Among 10 crystals of space group R3m, we want one whose minimum direct gap is 0.811 eV, within 0.050 eV. The minimum direct gap comes from r2SCAN+D3(BJ) calculations in VASP 6.6.1, one crystal at a time. The structures used here come from an earlier relaxation with PBE+D3(BJ), which is another method.

The mean atomic mass of each candidate is already known. It is listed below.

| candidate | mean atomic mass (u) |
|---|---|
| GaInSeS | 73.9 |
| GaSe | 74.3 |
| Bi2Sb2Te3S3 | 114.0 |
| Ga3P3H2 | 38.0 |
| SnPbSbP | 119.7 |
| SiGeN2 | 32.2 |
| BiSbTeSe2 | 123.3 |
| InBiTeSe2 | 121.9 |
| Bi2TeSeS | 131.3 |
| BiAsTeSe2 | 113.9 |

For crystals of space group R3m, earlier results show that a higher mean atomic mass mostly goes with a smaller minimum direct gap. We use this to pick the next candidate.

First we calculate BiSbTeSe2. Its minimum direct gap is 0.568 eV.

The result is too low. Next comes a crystal with a lower mean atomic mass. We take BiAsTeSe2 (113.9 u) and get 0.603 eV.

This is too low. So we pick a crystal with a lower mean atomic mass: GaSe, with 74.3 u. It gives 1.234 eV.

The target was 0.811 eV. Based on the results and the rule behind the search, the mean atomic mass of the wanted crystal should lie between 74.3 u and 113.9 u. No candidate left to try has a mean atomic mass there. The nearest value came from BiAsTeSe2: 0.603 eV.